Which of 10 crystals that contain carbon has a shear modulus of 129.01 GPa, within 6.00 GPa? The shear modulus is calculated with MACE-MPA-0 in MACE 0.3.16, one candidate at a time.

Earlier calculations give the formation energy of each candidate:

| candidate | structure | formation energy (eV/atom) |
|---|---|---|
| HfTiSi8C10 | Cm | -0.1364 |
| Zr4CN3 | Pm-3m | -1.5829 |
| Rb4CuIrC4 | P-3m1 | 0.0968 |
| ZrNb5CN5 | P4mm | -1.0244 |
| Ga4CO4 | Cmc2_1 | -1.4017 |
| Ta3NbC4 | Pm-3m | -0.6141 |
| GePb2C | Pmn2_1 | 0.8939 |
| Fe6Ge2C | P-62m | -0.0043 |
| TaNb3C4 | P-6m2 | -0.4349 |
| Ta2VWC2 | P3m1 | -0.4570 |

Guiding the choice is a trend from earlier results for crystals that contain carbon: those with a higher formation energy mostly have a lower shear modulus.

A first calculation, for Fe6Ge2C, returns 68.71 GPa. Too low. Turning to a lower formation energy, the next candidate is Ta3NbC4 (-0.6141 eV/atom), which gives 208.04 GPa. Linear estimate: a formation energy near -0.2682 eV/atom. The closest remaining candidate is HfTiSi8C10 at -0.1364 eV/atom, which yields 98.99 GPa. Drawing a straight line through the last two points suggests a formation energy of roughly -0.2679 eV/atom, so TaNb3C4 (-0.4349 eV/atom) is next. It gives 75.64 GPa. Against expectation, TaNb3C4 lands further from the target. Clearly formation energy alone does not decide, and the search continues. With the value too low, Ta2VWC2 is tried next for its lower formation energy of -0.4570 eV/atom. Result: 125.41 GPa. The search ends here, after five runs: this crystal meets the target, 129.01 GPa.